I searched for the pressure that gives BaSrZr2S6 (P-6m2) a density of 4.132 g/cm³, accepting a deviation of 0.009 g/cm³. All runs used PET-MAD-S 1.6 with UPET 0.3.1. Calculations can only be run at the following settings: 0, 0.5, 1 and 2 GPa.

At 1 GPa, the calculation gives 4.049 g/cm³. Because pressure raises the density, and the current value is too low, the appropriate next step is 2 GPa. The run there gives 4.134 g/cm³. This meets the target within the tolerance. The search is complete after two runs. For reference, interpolation between the calculated points puts the exact value of 4.132 g/cm³ at roughly 1.976 GPa.